This example searches 11 crystals that contain gallium for a band gap of 0.31 eV, within 0.05 eV. Using SIESTA 5.4.2 with revPBE+D3(BJ), we calculate the candidates one by one.

The table below lists the volume per atom of each candidate, taken from earlier calculations.

```
candidate,volume per atom (Å³)
Ga2O3 (C2/m),10.88
GaInN2 (R3m),13.78
Ga8Te2Se3S3 (P3m1),24.19
GaInSb2 (R3m),32.06
GaInP2 (R3m),22.88
GaInAs2 (R3m),26.01
Ga2TeSe (R3m),27.48
Ga2SeS (P-3m1),22.88
Ga3SbP2 (P3m1),22.99
GaInAg2Se4 (I-4),26.78
Ga3InSe4 (P3m1),25.85
```

In earlier results for crystals that contain gallium, the volume per atom and the band gap have mostly moved in opposite directions, so that a larger volume per atom usually means a smaller band gap. We follow this pattern when choosing the next candidate.

First we calculate Ga8Te2Se3S3 and obtain 0.41 eV. This is above the target. A larger volume per atom should help. Ga3InSe4 has a volume per atom of 25.85 Å³, and its result is 0.56 eV. The rule of thumb does not hold for Ga3InSe4, whose result lies further from the target. Clearly more than the volume per atom counts here, and we continue. To bring the result down, we pick a crystal with a larger volume per atom, namely Ga2TeSe (27.48 Å³), and obtain 0.31 eV. That is close enough to 0.31 eV, and the search ends with this crystal.